# Searching crystals that contain zinc for a wanted band gap

Let's search 10 crystals that contain zinc for one whose band gap comes to 0.81 eV, within 0.10 eV, calculating one candidate at a time with PBEsol in VASP 6.6.1. One thing to keep in mind is that the structures were relaxed beforehand with a different method, PBE.

Each candidate comes with a known mean atomic mass:

| candidate | structure | mean atomic mass (u) |
|---|---|---|
| Li2ZnSnSe4 | I-4 | 64.2 |
| MgZnAl3InO8 | Cm | 29.5 |
| ZnGa2S4 | Ama2 | 47.6 |
| Ba2ZnMoO6 | Fm-3m | 53.2 |
| ZnSi2SnO7 | C2 | 32.0 |
| ZnSnAs2 | P3m1 | 83.5 |
| Zn4CdTe5 | I-4m2 | 101.2 |
| Zn3Cu7Au2 | P321 | 86.2 |
| MgHf2ZnO6 | R3 | 54.3 |
| Zn2Sb | P4/nmm | 84.2 |

We can lean on earlier results here. For crystals that contain zinc, a higher mean atomic mass mostly comes with a smaller band gap.

1. The first candidate is ZnSi2SnO7, and it gives 2.86 eV.
2. The value is too high. A crystal with a higher mean atomic mass is taken next, MgHf2ZnO6 (54.3 u), and gives 4.18 eV.
3. So MgHf2ZnO6 is a step the wrong way, which tells us there's more to this than the mean atomic mass. Being above the target, this result leads us to Zn4CdTe5, which has a higher mean atomic mass of 101.2 u. The calculation returns 0.82 eV.

This is the crystal that meets 0.81 eV, and we stop.